The question for HfCoIr2Si4 (Pm) is at which biaxial strain in the (001) plane its mean nearest-neighbour distance reaches 2.368 Å, within 0.002 Å. We answer it with PET-MAD-S 1.6 calculations in UPET. It is worth keeping in mind that the runs are limited to a fixed set of settings, namely -3, -1.5, 0, +1.5 and +3 %.

At 0 %, the starting point, the result is 2.358 Å. Our current result is too low. We know from physics that stretching a crystal usually moves its atoms apart. This points to +3 % as the next setting, and the calculation gives 2.376 Å. A linear estimate based on the last two runs places the target at roughly +1.7 %. At +1.5 %, the closest setting we can use, the result is 2.368 Å. The result therefore meets the target of 2.368 Å within the tolerance, and we end the search.